Searching films that contain phosphorus for a wanted ionisation energy

Which of these 13 films that contain phosphorus has an ionisation energy of 5.475 eV, within 0.040 eV? The ionisation energy is calculated with SCAN in VASP, one candidate at a time. The structures used here come from an earlier relaxation with r2SCAN.

Earlier calculations have already provided the band gap for all candidates. They are:

```
candidate       crystal structure    film  band gap (eV)
AlGa2As2P(010)                 Cm   7.9 Å          1.393
BiPO4(001)                   Cmcm  14.4 Å          4.175
In3SbAsP(010)                  Cm   8.7 Å          1.134
AlIn2As2P(010)               Imm2   6.2 Å          0.780
B3P2N(100)                   Imm2   6.0 Å          1.236
In2AsP(11-20)                 R3m   8.5 Å          1.296
Al5As3P2(100)               I-4m2   7.9 Å          1.519
AlIn2AsP2(010)                 Cm   8.2 Å          1.683
Ba2PCl(11-20)                R-3m   9.2 Å          1.494
Al2BAsP2(100)                Imm2   3.7 Å          2.140
AlP(110)              zinc blende  17.4 Å          1.516
B3AsP2(11-20)                P3m1   9.8 Å          0.695
MgGeP2(110)                 I-42d   8.2 Å          1.230
```

For films that contain phosphorus, earlier results point to a rule: a larger band gap usually means a higher ionisation energy. That guides the choice of candidates. We start with Al5As3P2(100), which gives 5.735 eV. Too high. We move to a smaller band gap and try In2AsP(11-20) (1.296 eV), which gives 5.264 eV. From the last two results, a straight line suggests a band gap of roughly 1.396 eV. We try AlGa2As2P(010) (1.393 eV), the nearest remaining, and get 5.456 eV. This is the crystal the search was after, found after three runs.